Which of the crystals of space group Cm comes closest to the wanted band gap

Which of 9 crystals of space group Cm has a band gap of 1.27 eV, within 0.09 eV? To find out, we calculate the band gap for one candidate after another with PBE0 in VASP. The crystal structures used here had been relaxed beforehand with r2SCAN. Below, each candidate is shown with its mean atomic mass, known beforehand.

```
candidate      mean atomic mass (u)
Ge3SnTe4                        106
MnCdTe2                         106
ZnCd2Hg3Te3S3                   114
AlIn5Sb6                        111
ScAl3N4                          23
Al3GaIn2As3P3                    58
AlIn5As6                         88
MnCdSe2                          81
MnCdS2                           58
```

Earlier results for crystals of space group Cm show that those with a higher mean atomic mass mostly have a smaller band gap, and this guides which candidate to try next.

1. The first candidate is MnCdSe2, and its band gap comes out as 2.81 eV.
2. Because the result is too high, we choose AlIn5Sb6 next, whose mean atomic mass of 111 u is higher. Its value is 1.13 eV.
3. Because the result is too low, we choose Ge3SnTe4 next, whose mean atomic mass of 106 u is lower. Its value is 1.33 eV.

That matches the target of 1.27 eV closely enough, and this crystal is the one the search was after.